Setting the strain normal to the plane of Cd3TeO6 (P2_1/c) through the choice of biaxial strain in the (010) plane

We seek the biaxial strain in the (010) plane at which the strain normal to the plane of Cd3TeO6 (P2_1/c) reaches −2.464 % within 0.300 %, using calculations with PBEsol in VASP 6.6.1. Calculations are available only at -3, -1.5, +1.5 and +3 %.

Starting at −1.5 %, the result is 1.435 %.

+3 % is chosen next because the value is too high and a crystal that is stretched in a plane usually gets thinner across it. It gives −2.646 %.

This is within tolerance of the target, and the search ends.